The question here is which thickness of a film with (11-20) faces sets the mean nearest-neighbour distance of FeNiRh2 (P-6m2) to 2.497 Å, within 0.001 Å, and we answer it with PET-OMat-S calculations in UPET 0.3.1. Calculations are possible at 3.9, 5.2, 6.5 and 7.8 Å and at no intermediate or further settings.

At 5.2 Å, the first run yields 2.488 Å. The value is too low. With only one run we cannot tell the direction, so we try 7.8 Å as well and obtain 2.496 Å. With this value inside the tolerance, no further run is needed.